### Matching a target maximum zone-centre phonon frequency without LO shift in AlP (zinc blende) through the biaxial strain in the (001) plane

Which biaxial strain in the (001) plane brings the maximum zone-centre phonon frequency without LO shift of AlP (zinc blende) to 365 cm⁻¹, give or take 1 cm⁻¹? The calculations below, done with GFN1-xTB in tblite, settle it. The available runs are at 0, +0.75, +1.5 and +2.25 %, and computing at any other setting was not possible.

Starting at +2.25 %, the result is 355 cm⁻¹.

With the first run at the end of the range already too low, the search could only move one way. Running +0.75 % gave 364 cm⁻¹.

That matches 365 cm⁻¹ within tolerance, so the search is done.